At what strain along [0001] under uniaxial stress does the minimum direct gap of CdS (wurtzite) reach 1.88 eV, within 0.01 eV? Calculations with HSE06 in Quantum ESPRESSO 7.5 answer the question. A separate method, r2SCAN, was used to relax the structures first. The calculations could be run only at 0, +1, +2 and +3 %.

We start at 0 %. The result is 1.99 eV. The first run sat at one end of the range of settings, and its result came out too high. That leaves settings on one side only. The next run, at +1 %, gives 1.96 eV.

A linear estimate from the last two runs puts the target near +3.7 %. We run at +3 %, the nearest setting. The result is 1.88 eV. This result is close enough to the target of 1.88 eV. The search is over after three runs.